Looking through crystals of space group R3m for a set lattice thermal conductivity at 300 K

The task is to find, among 14 crystals of space group R3m, one with a lattice thermal conductivity at 300 K of 14.78 W/(m K), give or take 0.90 W/(m K). Each candidate is calculated in turn with PBEsol in the unnamed plane-wave code. The following table shows the Debye temperature of each candidate. These values come from earlier calculations.

```
candidate    elastic Debye temperature (K)
Cd5TeSeS3                              191
Ge11Sn3                                290
Ga5Sb3P2                               301
In5As3P2                               257
Ga3In2P5                               361
Ga5SbAsP3                              346
AlGaIn2Sb4                             221
Sc3AlInN5                              742
Al4CdAs4Se                             325
Ga7Sb6As                               262
Zn5Cd2Te6S                             205
AlIn4As5                               255
Hg5Se4S                                148
ZnCd4Te3Se2                            178
```

For crystals of space group R3m, the Debye temperature and the lattice thermal conductivity at 300 K tend to rise together. Earlier results show that a higher Debye temperature mostly means a higher lattice thermal conductivity at 300 K. The search follows that hint.

The first calculation is for In5As3P2. It yields 23.08 W/(m K). The result is too high. The next pick is Hg5Se4S, with a lower Debye temperature of 148 K. It returns 0.91 W/(m K). Drawing a straight line through the last two results suggests a Debye temperature of about 216 K. Next is AlGaIn2Sb4, which comes nearest with 221 K. It returns 10.87 W/(m K). The last two results define a straight line. It reaches the target at a Debye temperature of roughly 250 K. AlIn4As5, at 255 K, is the nearest candidate left, and it gives 15.48 W/(m K). That result is close enough to the target of 14.78 W/(m K). The search ends with this crystal.